There are 12 crystals of space group C2/m to choose from. We want a mean nearest-neighbour distance of 2.5422 Å, with a tolerance of 0.0300 Å. UPET computes one candidate at a time with PET-OMAD-S.

The following table shows the mean atomic mass for each candidate. These values are known in advance.

```
candidate   mean atomic mass (u)
ZrHfN2                        74
BaSrPd4P4                     77
Pb2TeSe                      155
HfW2SnS8                      77
YScInN3                       48
Ta2W2Mo3                     145
Hf2TiMoC4                     69
Sn2Pb3S5                     102
Na2Ag4S3                      64
Zr2V2ReW                     109
AgAuPd6Sn4                   118
Sc4AlN5                       28
```

We limit the rule to crystals of space group C2/m. For these, earlier results show that a higher mean atomic mass mostly means a larger mean nearest-neighbour distance. The next candidate is chosen accordingly. First candidate: Sc4AlN5, with a mean nearest-neighbour distance of 2.1697 Å. The value falls short of the target. We pick a higher mean atomic mass. BaSrPd4P4 has 77 u and yields 2.5388 Å. This crystal is the one we were looking for. The search ends.